The aim was to find which of 11 crystals of two elements had a density of 2.198 g/cm³, within 0.300 g/cm³. The density was calculated with RPBE in VASP for one candidate at a time.

The table below gives the known mean atomic mass of each candidate.

| candidate | structure | mean atomic mass (u) |
|---|---|---|
| NaI | rock salt | 74.9 |
| SiO2 | P6_322 | 20.0 |
| InP | wurtzite | 72.9 |
| SnO2 | Pa-3 | 50.2 |
| HgTe | rock salt | 164.1 |
| WC | Cmmm | 97.9 |
| TlBi2 | P6/mmm | 207.4 |
| BeTe | zinc blende | 68.3 |
| BeAu | rock salt | 103.0 |
| TaP | I4_1md | 106.0 |
| BiTe | R-3m | 168.3 |

The choice of candidates was guided by earlier results for crystals of two elements, in which the density was mostly higher where the mean atomic mass was higher. The first candidate was BeTe, whose density came out as 4.851 g/cm³. The value lay above the target, so the search moved to a lower mean atomic mass. For SiO2, with 20.0 u, the calculation gave 2.022 g/cm³. This crystal matched the target of 2.198 g/cm³, and the search ended after two runs.